Among 10 crystals of space group Pm-3m, the question is which has a density of 2.852 g/cm³, within 0.300 g/cm³. To answer it, candidates are calculated in turn with revPBE in VASP 6.6.1. Before the search begins, the mean atomic mass is already available for every candidate, as shown below.

| candidate | mean atomic mass (u) |
|---|---|
| P | 31 |
| Ru | 101 |
| Rh | 103 |
| Ti3AlC | 37 |
| In | 115 |
| As | 75 |
| B | 11 |
| C | 12 |
| Si | 28 |
| Mn | 55 |

Earlier data on crystals of space group Pm-3m show a tendency that helps here. Those with a higher mean atomic mass mostly also have a higher density, and the next candidate is chosen accordingly.

The search starts with P, which gives 3.501 g/cm³. Since the result lies above the target, we turn to a crystal with a lower mean atomic mass. This is Si, at 28 u, and it gives 2.850 g/cm³. The search ends with this crystal, after two runs.